Searching crystals of space group R-3 that contain sulfur for a chosen Debye temperature

We looked among 9 crystals of space group R-3 that contain sulfur for one whose Debye temperature came to 265.07 K, within 10.00 K, calculating one candidate after another with MACE-MPA-0 in MACE.

For each candidate, the mean atomic mass was known beforehand:

```
candidate	mean atomic mass (u)
MgNi4S6	41.0
FeNi3S8	40.7
LaCu3S3	60.8
Mg3FeS8	32.1
Cr3FeS8	39.0
AlGaS3	38.6
TeSO6	32.0
MgGeS3	38.6
CdSnS3	65.5
```

Previous calculations on crystals of space group R-3 that contain sulfur had shown a tendency for the Debye temperature to be lower when the mean atomic mass was higher. That tendency guided which candidate came next.

First came FeNi3S8, and its Debye temperature turned out to be 509.56 K. Too high, and the search moved to a higher mean atomic mass, choosing LaCu3S3 (60.8 u), which gave 303.93 K. Joining the last two results with a straight line suggested a mean atomic mass near 64.6 u. CdSnS3, at 65.5 u, was the nearest remaining choice and gave 209.91 K. The search ended without a match. Judging by the results so far and the rule that had guided the search, the crystal we wanted should have had a mean atomic mass between 60.8 u and 65.5 u, yet none of the untried candidates fell in that range. The closest result, after three runs, was that of LaCu3S3, at 303.93 K.